Question: which of 11 crystals of four elements has a maximum atomic spin moment of 1.00 μB, within 0.10 μB? The maximum atomic spin moment is calculated with PBEsol+SOC in VASP, one candidate at a time. The geometries come from an earlier relaxation with r2SCAN.

Each candidate has a known density of states near the Fermi level from earlier work. The values are these:

```
candidate     structure  DOS within 0.2 eV of the Fermi level (states/eV per atom)
Ti3Al2Ni2Cu3       Amm2                                                      0.943
TlFeAg2S4           I-4                                                      0.424
CrWPO            P4/nmm                                                      0.360
CaFeSbF          P4/nmm                                                      0.291
Mn2GaAgTe4        I-42m                                                      0.122
Ba2TiRuO6        P4/mmm                                                      0.379
HfNbV2N4         P4/mmm                                                      0.737
AlFeAu2O4          R-3m                                                      0.621
Al2Ni2Cu3Ag3         Pm                                                      0.561
Ca2LiRuO6          I4/m                                                      0.449
KBaTi2O6          Fm-3m                                                      0.547
```

In crystals of four elements, the maximum atomic spin moment is mostly smaller where the density of states near the Fermi level is higher. Earlier results show this, and we use it to choose.

1. The first candidate is TlFeAg2S4. Its maximum atomic spin moment comes out at 3.27 μB.
2. The last result is too high. So a crystal with a higher density of states near the Fermi level is next: HfNbV2N4, with 0.737 states/eV per atom. It gives 0.97 μB.

The result is within the tolerance. The search ends with this crystal.